## Finding a crystal with a given band gap among crystals that contain gallium

I search 13 crystals that contain gallium for a band gap of 0.93 eV, within 0.20 eV, calculating each candidate in turn with PBEsol in FLEUR. For the structures, I used the result of a relaxation with PBE done before these runs.

The mean atomic mass of all candidates is known beforehand. It is given in the following table.

| candidate | structure | mean atomic mass (u) |
|---|---|---|
| AlGa2As2P | Imm2 | 58 |
| AlGaAsP | R3m | 51 |
| GaAlN2 | P-4m2 | 31 |
| Cs2NaGaF6 | Fm-3m | 47 |
| AlGaHg2O4 | P-3m1 | 70 |
| GaFe2Co3 | P4/mmm | 60 |
| Ti6GaBSb | P-6 | 54 |
| GaCo2Sn | P4/mmm | 77 |
| GaTlSeS | P4/mmm | 96 |
| Ga4As3P | Pmm2 | 67 |
| AlGa2N3 | P3m1 | 35 |
| AlGaIn3Sb5 | Cm | 105 |
| GaF3 | R-3c | 32 |

Earlier results for crystals that contain gallium show that those with a higher mean atomic mass mostly have a smaller value of band gap. I use this to choose the next candidate.

1. I start with GaAlN2, which gives 2.60 eV.
2. The result is above the target. Next is AlGaAsP, with a higher mean atomic mass of 51 u, which gives 1.06 eV.

The result lies within the tolerance, so this crystal is the one sought.